The question here is which of 14 crystals of space group P4/mmm that contain oxygen has an elastic constant C33 of 239.09 GPa, to within 8.00 GPa. We calculate the elastic constant C33 for one candidate at a time with PBEsol in VASP. From previous calculations, the formation energy of each candidate is as follows.

\begin{tabular}{lr}
\hline
candidate & formation energy (eV/atom) \\
\hline
Sr2ZrTiO6 & -3.2994 \\
Rb2TaNbO6 & -2.6252 \\
KLuSn2O6 & -2.0987 \\
SrNiO2 & -1.8551 \\
SrTi2SnO6 & -2.7991 \\
Sr2TiNbO6 & -3.1475 \\
Ca2ZrTiO6 & -3.2009 \\
RbScHf2O6 & -3.1039 \\
Ba2ZrTiO6 & -3.2976 \\
RbHf2GaO6 & -2.7265 \\
KLaSn2O6 & -2.2366 \\
Rb4KNaAu2O2 & -0.6697 \\
ZnCdO2 & -1.1200 \\
Mg2ZrTiO6 & -2.5854 \\
\hline
\end{tabular}

In earlier work on crystals of space group P4/mmm that contain oxygen, the elastic constant C33 has generally been lower where the formation energy is higher, so we pick candidates with that in mind. We start with Sr2ZrTiO6, which gives 340.18 GPa. This is above the target, so we move to a crystal with a higher formation energy, namely Mg2ZrTiO6 (-2.5854 eV/atom), which gives 346.88 GPa. With Mg2ZrTiO6, the result moves further from the target rather than closer, so the formation energy alone cannot guide the search. We keep going. Since the value is too high, a crystal with a higher formation energy comes next. That is KLuSn2O6, at -2.0987 eV/atom, and it yields 330.85 GPa. Since the value is too high, a crystal with a higher formation energy comes next. That is ZnCdO2, at -1.1200 eV/atom, and it yields 234.33 GPa. That makes this the crystal we were after, and the search is complete.